Reaching a set minimum direct gap in KLi2PS4 (I-42m) by adjusting the thickness of a film with (100) faces

At which thickness of a film with (100) faces does the minimum direct gap of KLi2PS4 (I-42m) come to 2.47 eV, within 0.02 eV? Calculations with PBEsol in SIESTA 5.4.2 answer this. Before these calculations, the crystal structures had been relaxed with PBE. At present, the runs are limited to 6.5, 9.8, 13 and 16.3 Å.

The first run, at 16.3 Å, gives 2.38 eV. A first run at the edge of the range gave a value that was too low. Because settings remain on one side only, 9.8 Å is tried next. It gives 2.56 eV. The runs at 9.8 Å and 16.3 Å enclose the target. At 13 Å, between them, the result is 2.46 eV. With the target of 2.47 eV met within the tolerance, the search ends.